Pressure needed for a given density in V (bcc)

This entry records a search for the pressure at which V (bcc) attains a density of 6.713 g/cm³ to within 0.010 g/cm³, using WC in Quantum ESPRESSO. For this question the available runs cover 0, 1.5, 3 and 6 GPa only.

A first calculation at 0 GPa returns 6.520 g/cm³. The value so far is too low, and since pressure raises the density, the next setting to try is 1.5 GPa, which gives 6.569 g/cm³. Taking a straight line through the previous two runs, the target falls at about 5.9 GPa, and the closest setting that can be used, 6 GPa, produces 6.710 g/cm³. With this the result falls inside the tolerance, so no further runs are needed.